Picking out one of the iron-doped crystals by its maximum gap near the Fermi level

We're looking among 9 iron-doped crystals for one with a maximum gap near the Fermi level of 0.4 eV, give or take 0.1 eV. Each candidate is calculated with PBEsol in GPAW, one after the other. So before starting, here is the distance to the site's neighbours of each candidate, as found in earlier calculations.

```
candidate  crystal structure                             defect  mean distance to neighbours (Å)
CdTe             zinc blende         Fe-doped, cell of 32 atoms                            2.596
GeO2                P4_2/mnm         Fe-doped, cell of 24 atoms                            1.881
MnF2                P4_2/mnm         Fe-doped, cell of 24 atoms                            2.084
MoS2                       –  Fe-doped, sheet, cell of 36 atoms                            2.274
AlN              zinc blende         Fe-doped, cell of 54 atoms                            1.953
Cd4SeS3                P-43m         Fe-doped, cell of 32 atoms                            2.341
Cs2PtH6                Fm-3m         Fe-doped, cell of 36 atoms                            1.598
KMnF3       cubic perovskite         Fe-doped, cell of 40 atoms                            2.065
GaSe                       –  Fe-doped, sheet, cell of 36 atoms                            2.349
```

So for iron-doped crystals, the earlier results suggest a rule: when the distance to the site's neighbours is larger, the maximum gap near the Fermi level is mostly smaller. We use that to pick candidates.

For the first run we take Fe-doped GaSe and get 0.6 eV. We're over the target, so the next candidate should have a larger distance to the site's neighbours. Fe-doped CdTe has 2.596 Å, and it comes out at 0.4 eV. That is within the tolerance, so this crystal is the one we were looking for, found after two runs.